We search for the biaxial strain in the (010) plane that brings the density of Ti3NbO8 (P2/m) to 4.568 g/cm³. The tolerance is 0.006 g/cm³. All runs use SevenNet-l3i5 in SevenNet. The runs are limited to -1, -0.5, 0, +0.5 and +1 %.

We start at 0 %. The result is 4.543 g/cm³. So far the result is too low. Since stretching a crystal usually lowers its density, the next run uses -1 %. The result is 4.597 g/cm³. By a linear estimate, the target lies at about -0.46 %. The next run is at -0.5 %, the nearest available setting. It yields 4.570 g/cm³. This falls within the tolerance of the target value, 4.568 g/cm³. The search ends after three runs.

Here are the runs described above, listed in the order made.

```
strain (%)  density (g/cm³)
0                     4.543
-1                    4.597
-0.5                  4.570
```